**A worked search: the maximum zone-centre phonon frequency without LO shift of crystals that contain sulfur**

In this example we had 13 crystals that contain sulfur and wanted to find one with a maximum zone-centre phonon frequency without LO shift of 350.12 cm⁻¹, within 10.00 cm⁻¹. We calculated the maximum zone-centre phonon frequency without LO shift with r2SCAN in VASP, one candidate at a time. Before starting, we collected the volume per atom of every candidate from earlier calculations, as shown in the following table.

```
candidate          volume per atom (Å³)
Hg4TeSe2S (P3m1)                   30.2
FeS2 (Pnnm)                        13.5
PtSnS4 (P2/m)                      20.2
CuS (P4_2/mmc)                     17.8
SnS2 (Fd-3m)                       23.7
MgSn2Se2S (P-3m1)                  24.3
CdHgS2 (R3m)                       25.8
CuCSN (P6_3mc)                     16.9
Mg3SeS2 (P3m1)                     23.7
GaInAg2S4 (I-4)                    23.0
MgPb2Se2S (P-3m1)                  25.5
Au4SO (P-43m)                      20.6
Mg2SeS (P-4m2)                     24.3
```

We used a trend seen in earlier results for crystals that contain sulfur: those with a larger volume per atom mostly had a lower maximum zone-centre phonon frequency without LO shift. This guided which candidate we picked. We began with MgPb2Se2S and obtained a maximum zone-centre phonon frequency without LO shift of 260.02 cm⁻¹. The result was below the target. We therefore picked MgSn2Se2S, with a smaller volume per atom of 24.3 Å³, and got 255.28 cm⁻¹. The calculation for MgSn2Se2S moved away from the target. This went against the rule of thumb, so the volume per atom did not tell the whole story. The search continued. Since the value was too low, the next candidate needed a smaller volume per atom. We took SnS2 (23.7 Å³), which gave 322.44 cm⁻¹. Since the value was too low, the next candidate needed a smaller volume per atom. We took GaInAg2S4 (23.0 Å³), which gave 342.38 cm⁻¹. The value lay within the tolerance, so this crystal was the one, and the search was complete after four runs.